# Finding the biaxial strain in the (0001) plane that gives GaAlN2 (P3m1) a wanted lattice thermal conductivity at 300 K

The task is to find the biaxial strain in the (0001) plane at which the lattice thermal conductivity at 300 K of GaAlN2 (P3m1) reaches 157.1 W/(m K), within 3.0 W/(m K). We answer it with PBEsol calculations in VASP. Calculations are available only at 0, +1, +2 and +3 %, so the answer has to be chosen from among these settings.

We begin at 0 % and obtain 174.0 W/(m K).

We started at one end of the available settings, and the value there is too high. Only the settings on the opposite side can help, so the next run uses +1 % and yields 156.7 W/(m K). This meets the target of 157.1 W/(m K) within the tolerance, which ends the search.